Target: a volume per atom of 6.78 Å³ for BeO (zinc blende), within 0.02 Å³. Setting: biaxial strain in the (111) plane. Method: WC in Quantum ESPRESSO. Calculations are available only at -1.6, -0.8, 0, +0.8 and +1.6 %.

The first run, at 0 %, gives 6.88 Å³. So far the value is too high. The next setting is −0.8 %, chosen because stretching a crystal usually gives it more volume. It gives 6.79 Å³. The tolerance is met, and the search ends here.